### The lattice parameter a of crystals with the zinc-blende structure: a search for a target value

Which crystal should we pick? The candidates are 12 crystals with the zinc-blende structure. The goal is a lattice parameter a of 5.13 Å, within 0.05 Å. We compute the lattice parameter a of each candidate separately, with HSE06 in VASP. The mean atomic mass needs no new calculation. Here are the known values for all candidates.

| candidate | mean atomic mass (u) |
|---|---|
| ZnSe | 72 |
| SiC | 20 |
| CdTe | 120 |
| TaSn | 150 |
| BeSe | 44 |
| AlSb | 74 |
| ZrS | 62 |
| CdSe | 96 |
| PdTe | 117 |
| SiGe | 50 |
| ZnTe | 96 |
| BeTe | 68 |

In earlier results for crystals with the zinc-blende structure, mean atomic mass and lattice parameter a mostly rise together. So we pick candidates by their mean atomic mass. Candidate one is CdTe, with a result of 6.56 Å. Too high, so the next pick has a lower mean atomic mass. That is SiC, at 20 u, and it comes out at 4.35 Å. Draw a straight line through the last two results. It puts the target at a mean atomic mass of about 55 u. Of the candidates left, SiGe comes nearest, at 50 u. It gives 5.55 Å. Fit a straight line to the last two points. The target falls at a mean atomic mass of roughly 40 u. We pick BeSe (44 u), the nearest one left. We get 5.14 Å. This crystal meets the target, 5.13 Å, and we stop after four runs.